We determine the share of In replaced by Al at which InAgSe2 (I-42d) has a lattice parameter c of 11.4667 Å. The tolerance is 0.0500 Å. Calculations use PET-OMat-S as implemented in UPET 0.3.1. Calculations are available only at 0, 25, 50, 75 and 100 %.

The first run, at 25 %, gives 11.7900 Å. This value is too high. One run does not show the direction, so we try 75 %. It gives 11.3362 Å.

A linear estimate places the target near 61 %. The closest available setting is 50 %. The run gives 11.5747 Å. The search ends without a setting inside the tolerance. The target, 11.4667 Å, falls between the results of the neighbours 50 % and 75 %. Of these, 50 % is closer, at 11.5747 Å. A linear estimate places the target at about 61 %.